Search over biaxial strain in the (001) plane for a chosen strain normal to the plane of Al2Ga3InN6 (Cm)

Calculations with PET-OMat-S+D3(BJ) in UPET were used to find at which biaxial strain in the (001) plane the strain normal to the plane of Al2Ga3InN6 (Cm) came to 1.439 %, within 0.100 %. At no setting other than -2, -1, +1 and +2 % was a run possible.

At +1 %, the starting point, the result was −0.748 %. The result up to this point was too low. Because a crystal that is stretched in a plane usually gets thinner across it, the setting was changed to −1 %. This gave 0.745 %.

A linear estimate from the last two runs gave about −1.9 %, and the calculation was therefore made at −2 %, the nearest setting, yielding 1.485 %. With this value inside the tolerance, the search was complete after three runs.